The aim is the strain along [001] under uniaxial stress at which the uniaxial stress of PbGeO3 (cubic perovskite) comes to -2.35 GPa, within 0.40 GPa. The runs use vdW-DF-cx in SIESTA. The accessible settings are limited to -2, -1, +1 and +2 %.

A first calculation at +1 % returns 2.00 GPa. The value so far is too high. Since more stretching needs more tensile stress, the next run uses -1 %, which gives -2.16 GPa. This is within the tolerance, so the search ends.